The Debye temperature should be 189.1 K, within 20.0 K. Candidates: 8 crystals of space group R3c, calculated in turn with SevenNet-l3i5+D3(BJ) in SevenNet.

Candidates with their known mean atomic mass:

```
candidate  mean atomic mass (u)
MgSiO3                     20.1
AlInO3                     38.0
GaInS3                     56.1
LiTaO3                     47.2
ScAlO3                     24.0
ScInO3                     41.6
Na3AsSe3                   54.4
NaNbO3                     32.8
```

In earlier results for crystals of space group R3c, mean atomic mass and Debye temperature mostly move in opposite directions: a higher mean atomic mass goes with a lower Debye temperature. The next candidate is chosen on that basis.

1. First candidate: NaNbO3, Debye temperature 435.6 K.
2. Too high, so a crystal with a higher mean atomic mass is next: LiTaO3 (mean atomic mass 47.2 u). It gives 472.5 K.
3. The rule of thumb fails for LiTaO3: its result moved away from the target. So mean atomic mass is not the only factor. The search goes on. To bring the value down, GaInS3 is chosen for its higher mean atomic mass (56.1 u). Result: 207.3 K.

This crystal matches the target within the tolerance, which ends the search after three runs.